Which pressure gives Li2Se (antifluorite) a band gap of 2.770 eV, within 0.009 eV? Each run is a vdW-DF-cx calculation in VASP 6.6.1. Runs are limited to 0, 2, 4, 6 and 8 GPa.

Initial setting 4 GPa gives 2.861 eV.

This is too high, but one point gives no direction. Trying 6 GPa, which gives 2.816 eV.

A straight line through the last two runs reaches the target at about 8.0 GPa. Nearest available setting: 8 GPa, giving 2.772 eV.

This meets the target within the tolerance, and no further runs are needed.